Tuning the strain normal to the plane of CdF2 (fluorite) by biaxial strain in the (111) plane

The question is which biaxial strain in the (111) plane gives CdF2 (fluorite) a strain normal to the plane of -2.48 %, within 0.30 %. Runs at several settings with PBE in VASP 6.6.1 answer it. For reference, the available settings are -2, -1, +1 and +2 %, and no others.

At +1 %, the first calculation yields -1.35 %.

So far the result is too high, and a crystal that is stretched in a plane usually gets thinner across it. The search therefore continues with +2 %, and the value becomes -2.60 %. This falls within the tolerance, so the search is complete.